**Finding a target lattice thermal conductivity at 300 K within crystals of two elements**

Here 9 crystals of two elements are searched for a lattice thermal conductivity at 300 K of 231 W/(m K), within 30 W/(m K). r2SCAN+rVV10 runs in VASP take them one after another.

Known in advance, the mean atomic mass of each candidate is listed below:

| candidate | structure | mean atomic mass (u) |
|---|---|---|
| BN | R3m | 12 |
| AlS | R-3m | 30 |
| MoTe2 | P6_3/mmc | 117 |
| BS | R-3m | 21 |
| GaS | R-3m | 51 |
| InS | R-3m | 73 |
| BN | zinc blende | 12 |
| BN | P6_3/mmc | 12 |
| BN | wurtzite | 12 |

Earlier results for crystals of two elements show that a higher mean atomic mass mostly goes with a lower lattice thermal conductivity at 300 K. This guides the choice. BS comes first, with a lattice thermal conductivity at 300 K of 146 W/(m K). The last result is below the target, so the search moves to a lower mean atomic mass. BN (R3m), with 12 u, gives 241 W/(m K). The search ends here, after two runs. This crystal is the one sought.